At what biaxial strain in the (001) plane does the band gap of ZrHf2TiO8 (Pm) reach 3.115 eV, within 0.010 eV? This is determined by calculations with vdW-DF-cx in SIESTA. Before these calculations, the structures were relaxed with PBEsol, which is not the method used here. Runs can be carried out at the following settings only: -3, -1.5, 0, +1.5 and +3 %.

The initial run at 0 % gives a value of 3.077 eV. The value is too low, but a single run does not indicate the direction. A second run at -3 % gives 3.167 eV. Drawing a straight line through the last two results places the target at about -1.3 %. The run is made at -1.5 %, the nearest setting, and gives 3.148 eV. Since -1.5 % and 0 % are neighbours among the available settings and bracket the target of 3.115 eV without either meeting the tolerance, no suitable setting exists. The better of the pair is -1.5 %, which gives 3.148 eV. A linear fit between the two results puts the crossing at about -0.8 %.

For reference, the runs are collected in the following table in the order carried out.

| strain (%) | band gap (eV) |
|---|---|
| 0 | 3.077 |
| -3 | 3.167 |
| -1.5 | 3.148 |